To identify a crystal with a density of 2.65 g/cm³ (tolerance 0.30 g/cm³) among 11 crystals that contain cobalt, candidates were calculated sequentially with PBEsol in VASP 6.6.1. The mean atomic mass of each candidate is already known and is listed below.

```
candidate    structure  mean atomic mass (u)
Co3PtSi4          Amm2                 60.53
AlFe2Co4Si      P4/nmm                 50.31
NbCo2Ru         P4/mmm                 77.96
Co3IrSi3Ge          Pm                 65.74
Co5Rh             C2/m                 66.26
TiCo2IrSi4          Pm                 58.79
CoNiPtRu          P4mm                103.44
CaMg9FeCo        P-6m2                 31.13
Al4CoCu           I422                 38.40
MnCo2Ni2Ru5     P4/mmm                 79.55
Mn3GaCo3Sn        P4mm                 66.26
```

For crystals that contain cobalt, earlier results indicate that a higher mean atomic mass mostly goes with a higher density. The next candidate is chosen on this basis. MnCo2Ni2Ru5 is calculated first and gives 10.90 g/cm³. Since the value is above the target, CaMg9FeCo is chosen next for its lower mean atomic mass of 31.13 u. It yields 2.48 g/cm³. This crystal is the one sought, and the search ends.